This workflow looks for the share of Hg replaced by Cd that brings the density of HgS (zinc blende) to 7.6 g/cm³, with a tolerance of 0.1 g/cm³. The calculations use PBEsol in GPAW. Runs are available only at the following settings: 0, 25, 50, 75 and 100 %.

Starting at 50 %, the calculation returns 6.2 g/cm³.

This is below the target, and a single run does not show which way to move, so a second run is made at 75 %. It gives 5.6 g/cm³.

The last step went the wrong way, so the next run is at 0 %, on the other side. It gives 7.5 g/cm³.

This value matches 7.6 g/cm³ within the tolerance, which ends the search.

For reference, the following table gives each run in sequence, as it was performed.

```
share replaced (%)  density (g/cm³)
50                              6.2
75                              5.6
0                               7.5
```